The workflow calculates the volume per atom of 15 crystals of space group P-4 that contain selenium, one at a time. It stops when a result lies within 0.300 Å³ of 25.334 Å³. The calculations use PBEsol in VASP 6.6.1.

The table below gives the known mean atomic mass of each candidate.

| candidate | mean atomic mass (u) |
|---|---|
| CuBSeS | 46 |
| GaCuSeS | 61 |
| Na6AsPSe8 | 55 |
| Ta3VSe10 | 99 |
| GaAgSeS | 72 |
| AlCuSeS | 50 |
| InCuSeS | 72 |
| AlAgSeS | 61 |
| Ti3SnSe8 | 75 |
| TlCuSeS | 95 |
| Hf3SnSe8 | 107 |
| ZnCu2SnSe2S2 | 67 |
| AlGaAg2Se2S2 | 67 |
| Si3SnSe8 | 70 |
| ZnHgSiSe2S2 | 74 |

For crystals of space group P-4 that contain selenium, earlier results show a trend. Where the mean atomic mass is higher, the volume per atom is mostly larger. The choice of candidates follows this trend.

The search begins with GaCuSeS, which gives a volume per atom of 19.854 Å³. The target is higher than this result. The next choice is TlCuSeS, whose mean atomic mass is higher, at 95 u. It gives 23.423 Å³. This result is too low. The next candidate therefore has a higher mean atomic mass. It is Hf3SnSe8, with a mean atomic mass of 107 u. Its result is 30.800 Å³. From the two latest results, a linear estimate puts the target at a mean atomic mass of 98 u. The next candidate is Ta3VSe10, whose mean atomic mass is 99 u. The calculation gives 25.296 Å³. The sought crystal has been found. No further candidates are checked.